# Search over pressure for the lattice parameter a of CoCu5Sn2 (Pmm2)

Goal: find the pressure at which CoCu5Sn2 (Pmm2) has a lattice parameter a of 4.2603 Å, within 0.0070 Å. We use PBE calculations in the unnamed plane-wave code. Values are available at 0, 2.5, 5 and 10 GPa. Other settings have no entries.

At 5 GPa, the first run gives 4.2754 Å.

The last value was too high. It is known that pressure usually shortens the lattice parameters. The next run therefore uses 10 GPa, and the result is 4.2418 Å. No available setting works. 5 GPa gives a result on one side of 4.2603 Å and 10 GPa on the other. They are neighbours. Both miss the tolerance. The nearest result is 4.2754 Å, from 5 GPa. Interpolating between the two gives about 7.2 GPa.